Which strain along [100] under uniaxial stress brings AlIn5P2N4 (Cm) to the desired density

At which strain along [100] under uniaxial stress does the density of AlIn5P2N4 (Cm) reach 5.485 g/cm³, within 0.004 g/cm³? To answer this I ran calculations with PBE in CP2K. Please keep in mind that the runs are restricted to 0, +1.2, +2.4 and +3.6 %.

A first run at +1.2 % gave a value of 5.460 g/cm³. With the result too low, I relied on the fact that stretching a crystal usually lowers its density. That points towards 0 %, which gave 5.487 g/cm³.

With this result the target is met within the tolerance, after two runs. An interpolation between the runs puts the setting for exactly 5.485 g/cm³ at about +0.09 %.